We want to find the biaxial strain in the (10-10) plane at which ZnO (wurtzite) has a density of 5.70 g/cm³, give or take 0.01 g/cm³. To get there we run SCAN+rVV10 calculations in VASP. The list of possible settings is short: -2.4, -1.2, 0, +1.2 and +2.4 %. Nothing outside that list can be run.

The first run is at 0 %, and it gives 5.76 g/cm³. The result is too high. It helps to recall that stretching a crystal usually lowers its density. Following that, we try +2.4 %, which gives 5.65 g/cm³. From the last two runs, a linear estimate says about +1.3 %. We go to +1.2 %, as close as we can get, and the result is 5.70 g/cm³. That is within the tolerance, and the search stops after three runs.